Matching a required minimum direct gap within a set of crystals that contain nitrogen

Here the search runs over 11 crystals that contain nitrogen. The aim is a minimum direct gap of 1.0 eV, within 0.1 eV, and each candidate is calculated separately with WC in FLEUR MaX-R8.1. The geometry of each crystal comes from an earlier relaxation with PBEsol, which is a different method from the one used here.

The mean atomic mass is already known for all candidates. It is listed in the following table.

```
candidate  structure  mean atomic mass (u)
Hf3N4          I-43d                  84.5
Si3N4         P6_3/m                  20.0
GaAlN2          C2/m                  31.2
Sc6GaInN8       C2/m                  35.4
ScInN2          P3m1                  46.9
B4PN3          P-43m                  14.5
Al2InN3         Immm                  35.1
Sc2GaN3         Immm                  33.6
YScInN3         Imm2                  48.5
YSc2In2N5       Imm2                  47.8
Sc3In2N5      I4/mmm                  43.5
```

In earlier results for crystals that contain nitrogen, the crystals whose mean atomic mass is higher mostly have a minimum direct gap that is smaller. This trend guides the choice.

The first candidate is Si3N4, whose minimum direct gap comes out as 4.4 eV. To bring the value down, we move to a higher mean atomic mass and take Hf3N4, at 84.5 u. The calculation gives 1.0 eV. Since the result is within the tolerance, the search has found its crystal.